For Al3GaTe4 (I422), I searched for the pressure that gives a mean nearest-neighbour distance of 2.7920 Å, within 0.0030 Å. The runs used PBEsol in GPAW 26.7.0. The settings available to me are 0, 1.5, 3 and 6 GPa, and nothing in between.

I started at 6 GPa. That gives 2.7538 Å. The current value is too low. The relevant fact here is that pressure usually brings the atoms closer together. Following it, the next setting is 1.5 GPa. That run gives 2.7922 Å. That is within the tolerance, so the search stops here. For exactly 2.7920 Å, interpolation between the runs gives about 1.52 GPa.